For NaLi2Sb (Heusler), the volume per atom is to reach 17.18 Å³, within 0.20 Å³. The pressure needed for this is found with PBEsol calculations in GPAW. Values can be obtained at 0, 2.5, 5 and 7.5 GPa, but not in between.

The first run, at 0 GPa, gives 19.45 Å³. So far the value is too high. It is known that pressure lowers the volume per atom. The search therefore moves to 2.5 GPa, which gives 18.14 Å³. By a linear estimate from the last two runs, the target lies at about 4.3 GPa. The next run is at 5 GPa, the closest setting. It gives 17.16 Å³. That is within the tolerance, so no further run is needed.